My goal was to find, among 10 crystals that contain phosphorus, one whose longitudinal speed of sound comes to 3.61 km/s within 0.10 km/s. I ran PET-OMat-S calculations in UPET for one candidate at a time. These are the candidates, each with its known mean atomic mass:

```
candidate,structure,mean atomic mass (u)
Ga2In3As3P2,Imm2,77
In4SbP2N,P-4m2,82
Al5InAs3P3,Cm,47
In4AsP3,P-43m,78
Al3P2N,I-4m2,26
MoP,I4_1md,63
Al5As2P3,Cm,38
CdSnAsP,R3m,84
Ga3In3SbAs4P,Pm,84
NbVP2,Imm2,51
```

Earlier results for crystals that contain phosphorus show that those with a higher mean atomic mass mostly have a lower longitudinal speed of sound, so I used that to guide my choice. I started with Ga2In3As3P2, whose longitudinal speed of sound came out at 4.46 km/s. The result exceeded the target, and a candidate with a higher mean atomic mass was chosen, CdSnAsP at 84 u. This gave 3.62 km/s. So this is the crystal I was looking for, and I stopped after two runs.